## Search over the strain along [110] under uniaxial stress for a target uniaxial stress of Ti2N (rutile)

Calculations with r2SCAN-L in VASP are used to find the strain along [110] under uniaxial stress at which Ti2N (rutile) has a uniaxial stress of 2.7 GPa, to within 0.6 GPa. No settings other than -1.5, -0.75, +0.75 and +1.5 % were considered in the runs.

At +1.5 %, the first run yields 5.3 GPa. The result is too high, and more stretching needs more tensile stress. The next setting is therefore +0.75 %, for which 2.7 GPa is obtained. With this, the tolerance is satisfied. In total, two runs were made.